**Which pressure sets the lattice parameter a of Rb2SrSnIBr5 (Pmmm) to a given value**

Target: lattice parameter a of Rb2SrSnIBr5 (Pmmm) equal to 5.78 Å within 0.01 Å, varying pressure. Method PBEsol, code VASP 6.6.1. The setting can only take the values 0, 0.5, 1 and 2 GPa.

The initial calculation at 0 GPa gives 5.80 Å. Current result: too high. Pressure usually shortens the lattice parameters, so the correction points one way, and 0.5 GPa is the next run. It gives 5.75 Å. No setting hits the target. 0 GPa and 0.5 GPa are neighbours and bracket 5.78 Å, but neither result is within the tolerance. The closest is 0 GPa, at 5.80 Å. Linear interpolation between the two puts the target at about 0.20 GPa.